## Reaching a set effective hole mass in ZrSiC2 (P3m1) by changing the biaxial strain in the (0001) plane

For ZrSiC2 (P3m1), which biaxial strain in the (0001) plane brings the effective hole mass to 1.058 mₑ, within 0.020 mₑ? We calculate it with LDA, using SIESTA 5.4.2. We used structures already relaxed with r2SCAN and did not relax them again. The settings we can actually compute are -1.6, -0.8, 0, +0.8 and +1.6 %, and no others.

Run one, at 0 %: 1.137 mₑ.

This is above the target, and one run is not enough to know which way to move. At -1.6 % the result is 1.003 mₑ.

Fit a straight line to the last two results and the target lands at roughly -0.94 %. At -0.8 %, the nearest setting, we get 1.065 mₑ.

This is close enough to 1.058 mₑ, within the tolerance. The search ends after three runs.